Finding the biaxial strain in the (010) plane that gives NbWMo2S8 (Pmm2) a chosen mean nearest-neighbour distance

The question is this. At what biaxial strain in the (010) plane does the mean nearest-neighbour distance of NbWMo2S8 (Pmm2) reach 2.4026 Å, within 0.0009 Å? We answer it with r2SCAN+D3(BJ) calculations in VASP. Runs are only possible at -3, -2, -1 and 0 %.

The first run is at −2 %. It gives 2.3967 Å.

So far the value is too low. Since stretching a crystal usually moves its atoms apart, the search moves to 0 %. The result is 2.4094 Å.

Fit a straight line to the last two points. It meets the target at about −1.1 %. So the next run is at −1 %, the nearest setting, and gives 2.4030 Å.

The target is met, so the search finishes.